Which pressure brings the band gap of Ga2Cu2Se3S (C2) to a set value?

We look for the pressure that brings the band gap of Ga2Cu2Se3S (C2) to 1.71 eV, with a tolerance of 0.01 eV. Each run uses HSE06 in the unnamed code. For this task, you pick your runs from 0, 1, 2, 3 and 4 GPa and from nothing else.

Run one uses 0 GPa and returns 1.55 eV.

Since the first run sits at an end of the available range and falls short of the target, the search continues on the one side that is left. The next run uses 1 GPa and gives 1.61 eV.

A straight line through the two latest points meets the target at roughly 2.7 GPa. At 3 GPa, the nearest setting, the result is 1.72 eV.

The value is within the tolerance, and the search ends after three runs.